**A screen of crystals with the zinc-blende structure by maximum zone-centre phonon frequency without LO shift**

This part of the data set asks which of 13 crystals with the zinc-blende structure has a maximum zone-centre phonon frequency without LO shift of 139.13 cm⁻¹, within 10.00 cm⁻¹. The maximum zone-centre phonon frequency without LO shift is calculated for one candidate at a time with MACE-MPA-0 in MACE.

For each candidate, the bulk modulus is already known from previous calculations. These values are listed below.

| candidate | bulk modulus (GPa) |
|---|---|
| GaP | 80.21 |
| GaN | 153.01 |
| InBi | 33.21 |
| AlN | 206.48 |
| AlAs | 85.62 |
| ZnO | 129.42 |
| BAs | 173.06 |
| ZnSe | 57.67 |
| GaAs | 64.63 |
| AlP | 95.92 |
| MgO | 113.56 |
| HgS | 48.41 |
| InAs | 52.53 |

Within crystals with the zinc-blende structure, previous results show a link between the two properties: a higher bulk modulus mostly means a higher maximum zone-centre phonon frequency without LO shift. The next candidate is chosen with this in mind.

1. AlN is calculated first, with a result of 616.58 cm⁻¹.
2. Too high, so the next choice is HgS, whose bulk modulus is lower (48.41 GPa). The result is 149.98 cm⁻¹.
3. To bring the result down, the search picks a crystal with a lower bulk modulus: InBi (33.21 GPa). It gives 137.52 cm⁻¹.

It matches the target of 139.13 cm⁻¹, so the search ends here.